The aim is to find the pressure at which the lattice parameter a of LaBr3 (P6_3/m) reaches 7.847 Å, within 0.020 Å. Calculations with r2SCAN in VASP are used to answer this. Calculations are available only at the settings 0, 1, 2 and 3 GPa.

Starting at 0 GPa, the calculation produces 8.068 Å. At this stage the value was too high. It is known that pressure usually shortens the lattice parameters. The search therefore turned to 2 GPa, and the result was 7.836 Å. That result is within the tolerance, and the search is complete after two runs. An interpolation between the calculated points places the exact value of 7.847 Å at roughly 1.91 GPa.